We seek the biaxial strain in the (0001) plane at which the in-plane stress of Zn8Se3S5 (P3m1) reaches -3.074 GPa within 0.300 GPa, using calculations with Stillinger-Weber in LAMMPS 22 Jul 2025. Computations were restricted to -2, -1, +1 and +2 %.

At -1 %, the first run yields -1.354 GPa.

As more stretching needs more tensile stress and the result so far is too high, the search moves to -2 %, giving -2.955 GPa. The target of -3.074 GPa is thus met within tolerance, after two runs.